I looked for a crystal among 11 crystals of space group I2_12_12_1 whose minimum direct gap is 0.53 eV to within 0.05 eV, computing one at a time with PBEsol in GPAW.

Previous calculations provide the mean nearest-neighbour distance for each candidate, listed below.

```
candidate  mean nearest-neighbour distance (Å)
LiInSeS                                   2.47
MgGeAsP                                   2.42
SiSn                                      2.50
MgPbAsP                                   2.58
AlGaSbAs                                  2.52
ZnSnAsP                                   2.43
AlAgSeS                                   2.36
LaTiNO2                                   2.07
GaAgTeSe                                  2.54
MgSnAsP                                   2.55
MgSiAsP                                   2.36
```

For crystals of space group I2_12_12_1, previous calculations show mean nearest-neighbour distance and minimum direct gap mostly moving in opposite directions: a larger mean nearest-neighbour distance, a smaller minimum direct gap. The choice follows from that.

The first candidate is MgGeAsP, with a minimum direct gap of 1.16 eV.

Above the target. A larger mean nearest-neighbour distance is tried with MgPbAsP (2.58 Å), which gives 0.16 eV.

Linear estimate: the target sits at a mean nearest-neighbour distance near 2.52 Å. Of the remaining candidates, AlGaSbAs (2.52 Å) is closest, giving 0.73 eV.

A straight line through the last two results puts the target at a mean nearest-neighbour distance of about 2.54 Å. Closest among those left is GaAgTeSe (2.54 Å), which gives 0.22 eV.

Result: nothing found. To reach 0.53 eV, the crystal would need a mean nearest-neighbour distance in the range 2.52 Å to 2.54 Å, judging by the runs so far and the search rule. None of the candidates not yet tried lies there. The closest was AlGaSbAs, with 0.73 eV.